At which pressure does the density of GeSn (zinc blende) reach 5.75 g/cm³, within 0.02 g/cm³? We answer this with r2SCAN+rVV10 calculations in VASP 6.6.1. The workflow accepts only 0, 1, 2 and 4 GPa as settings, so the answer has to come from this list.

At 0 GPa, the first calculation yields 5.57 g/cm³. So far the result is too low. We know that pressure raises the density, so the next run uses 1 GPa and gives 5.67 g/cm³. The linear estimate from the last two runs points to about 1.8 GPa, so we run the nearest setting, 2 GPa, and get 5.75 g/cm³. This meets the target of 5.75 g/cm³ within the tolerance, which ends the search after three runs.